Target: a density of 6.294 g/cm³ for GaN (wurtzite), within 0.040 g/cm³, set by share of Ga replaced by In. Runs use r2SCAN+D3(BJ) in the unnamed code. The choice of setting is restricted to 0, 12.5, 50, 75 and 100 %.

At 100 %, the first result is 6.924 g/cm³. With the first run at an extreme setting giving too high a value, the search can continue on one side only. It continues with 50 %, which gives 6.672 g/cm³. The last step fell short in the right direction, so 12.5 %, further on, comes next: 6.315 g/cm³. This meets the target within the tolerance, and no further runs are needed.